The aim here is to find the strain along [100] under uniaxial stress that gives Al2SiO5 (P-1) a minimum direct gap of 8.64 eV, within 0.01 eV. All runs use PBE0@PBE, in GPAW 26.7.0. The geometry of each crystal was relaxed beforehand, using r2SCAN. Runs are available only at -2.4, -1.6, -0.8 and 0 %.

The first setting is -1.6 %. It gives 8.70 eV. The value is too high. The direction is not yet known. A second run at 0 % gives 8.59 eV.

By a linear estimate from the last two runs, the target lies at about -0.73 %. The next run is at -0.8 %, the closest setting. It gives 8.65 eV. This is within the tolerance. The search ends here.